One candidate at a time, r2SCAN calculations in the unnamed plane-wave code give the maximum atomic spin moment of 8 crystals of space group Amm2 that contain oxygen, with the aim of reaching 6.926 μB within 0.200 μB. Earlier calculations give the following mean nearest-neighbour distance for each of the candidates.

| candidate | mean nearest-neighbour distance (Å) |
|---|---|
| KHf2FeO6 | 2.0651 |
| GdY3Cu2O8 | 2.1081 |
| LiHf2FeO6 | 1.9443 |
| Gd3YCu2O8 | 2.1186 |
| Zn7CuO8 | 1.9611 |
| Ti5VO10 | 1.9263 |
| NaHf2FeO6 | 2.0110 |
| VWO5 | 1.8627 |

Since earlier results for crystals of space group Amm2 that contain oxygen show a larger mean nearest-neighbour distance mostly going with a larger maximum atomic spin moment, the mean nearest-neighbour distance is used to guide the choice. The search starts with LiHf2FeO6, which gives a maximum atomic spin moment of 3.697 μB. This is too low, so a crystal with a larger mean nearest-neighbour distance is next: KHf2FeO6, whose mean nearest-neighbour distance is 2.0651 Å. It gives 3.683 μB. The rule of thumb does not hold for KHf2FeO6, whose result moved away from the target. Other factors besides the mean nearest-neighbour distance play a part, and the search goes on. With the value too low, a candidate with a larger mean nearest-neighbour distance follows. Gd3YCu2O8, whose mean nearest-neighbour distance is 2.1186 Å, gives 6.911 μB. With this, the search has found the crystal it was looking for after three runs.